For Ca3MgF8 (Cmmm), the biaxial strain in the (010) plane that gives a band gap of 6.517 eV, within 0.010 eV, is sought here with PBE in VASP 6.6.1. The accessible settings are limited to -3, -2, -1 and 0 %, and no intermediate values can be run.

The search starts at 0 %, which gives 6.487 eV. Because the opening run used the extreme setting and fell short of the target, the remaining options all lie on one side of it. Next in line is −2 %, with a result of 6.572 eV. From a linear estimate through the last two runs, the target lies near −0.7 %. The run at −1 %, the closest available, gives 6.537 eV. Between the neighbouring settings −1 % and 0 % lies the target of 6.517 eV, but neither result is within the tolerance. The nearest result belongs to −1 %, at 6.537 eV. Interpolating linearly between the two gives about −0.6 % as the point where the target would be reached.

Listed in the following table are all runs, in the order they were made.

```
strain (%)  band gap (eV)
0                   6.487
−2                  6.572
−1                  6.537
```